# Search over biaxial strain in the (001) plane for a chosen volume per atom of Al4CoNiRu2 (Cmmm)

I want the biaxial strain in the (001) plane at which Al4CoNiRu2 (Cmmm) has a volume per atom of 12.378 Å³, to within 0.020 Å³. The runs are MACE-MPA-0 calculations in MACE 0.3.16. My calculations are restricted to -3, -2, -1 and 0 %, so the answer has to come from those runs.

Starting point: 0 %, giving 12.800 Å³. The last result is too high, and stretching a crystal usually gives it more volume. I therefore chose -1 % as the next setting. Result: 12.640 Å³. Taking the last two points as a straight line puts the target at roughly -2.6 %, so I go to -3 %, the nearest setting. It gives 12.369 Å³. That is inside the tolerance, and I need no further runs.